Task: search 11 crystals with the zinc-blende structure for a shear modulus of 33.29 GPa within 4.00 GPa, running SevenNet-0 in SevenNet 0.13.0 for one candidate at a time. Below, volume per atom for each candidate, taken from earlier calculations.

| candidate | volume per atom (Å³) |
|---|---|
| HgS | 27.1 |
| HgSe | 30.9 |
| GeC | 12.2 |
| GaSb | 30.0 |
| CdSe | 30.0 |
| BP | 11.6 |
| GaN | 11.7 |
| AlN | 10.6 |
| BN | 5.9 |
| InN | 16.2 |
| ZnTe | 29.6 |

Earlier results for crystals with the zinc-blende structure show that a larger volume per atom mostly goes with a lower shear modulus. This guides the choice. Candidate 1 is BP, which gives 69.33 GPa. To bring the value down, we choose a larger volume per atom. InN has 16.2 Å³ and gives 49.02 GPa. Since the value is too high, HgS follows, its volume per atom being larger at 27.1 Å³. It yields 8.35 GPa. Solution. To reach 33.29 GPa, the wanted crystal would need a volume per atom between 16.2 Å³ and 27.1 Å³, as follows from the results and the search rule. No untried candidate falls in this interval, and the search closes here. The closest value obtained was 49.02 GPa, for InN.